## Finding the share of Se replaced by S that gives ZnSe (zinc blende) a set bulk modulus

Using PET-OMAD-S in UPET, we searched for the share of Se replaced by S giving a bulk modulus of 69.3 GPa for ZnSe (zinc blende), to within 0.7 GPa. The search was limited to the settings for which runs were possible, namely 0, 25, 50, 75 and 100 %.

The search began at 75 %, with a result of 71.8 GPa. Too high, with no direction known from one run: the next run was at 25 % and gave 64.6 GPa. A linear estimate from the last two runs put the target near 58 %, so we ran at 50 %, the closest setting available. It gave 69.3 GPa. That result lay close enough to the target of 69.3 GPa, so no further runs were made.